At which pressure does the shear modulus of Al (fcc) reach 53.81 GPa, within 2.00 GPa? To answer this I ran calculations with PET-OMAD-S in UPET. As it stands, we can compute results at 0, 3, 6 and 12 GPa and at no other settings.

I began at 0 GPa, which gave 37.25 GPa. 3 GPa was tried next, because the first run, made at the end of the range of settings, gave a value that was too low and left candidates on one side only. It gave 42.23 GPa.

The last two runs, joined by a straight line, suggest about 10.0 GPa. At 12 GPa, the nearest setting available, the result was 59.16 GPa. As the runs at 3 GPa and 12 GPa lie on either side of the target, the next run was at 6 GPa, between them, giving 47.81 GPa. I was not able to find a setting that reaches the target. The results for 6 GPa and 12 GPa, which are adjacent among the available settings, bracket 53.81 GPa without either being within the tolerance. The closest result is that of 12 GPa, 59.16 GPa. On a straight line between the two, the target would be reached at about 9.2 GPa.